Which of 10 crystals of space group Cmmm has a Fermi velocity of 8.10 ×10⁵ m/s, within 0.40 ×10⁵ m/s? The Fermi velocity is calculated for one candidate at a time with LDA in CP2K.

The table below lists the mean nearest-neighbour distance of every candidate, taken from earlier calculations.

| candidate | mean nearest-neighbour distance (Å) |
|---|---|
| ZnAl | 2.5854 |
| ZrTi2O | 2.1078 |
| ZrTi2N | 2.0878 |
| FeCo | 2.3916 |
| AlGe | 2.7960 |
| TiAl3 | 2.6944 |
| CaGe2 | 2.6274 |
| Al3Cu | 2.6920 |
| TiMo | 2.6036 |
| AlIn | 2.9965 |

Earlier results for crystals of space group Cmmm show that those with a larger mean nearest-neighbour distance mostly have a higher Fermi velocity. This guides the choice of the next candidate.

Starting with TiMo, the Fermi velocity comes out at 4.91 ×10⁵ m/s. That is too low, so a crystal with a larger mean nearest-neighbour distance comes next: AlGe, whose mean nearest-neighbour distance is 2.7960 Å. It gives 14.00 ×10⁵ m/s. On a straight line through the two latest results, the target corresponds to a mean nearest-neighbour distance near 2.6711 Å. Next is Al3Cu, the closest of those left at 2.6920 Å. It gives 10.48 ×10⁵ m/s. A straight line through the last two results puts the target at a mean nearest-neighbour distance of about 2.6217 Å. Among the crystals left, CaGe2 comes nearest, at 2.6274 Å, and gives 7.83 ×10⁵ m/s. This crystal is the one that was looked for, so the search ends after four runs.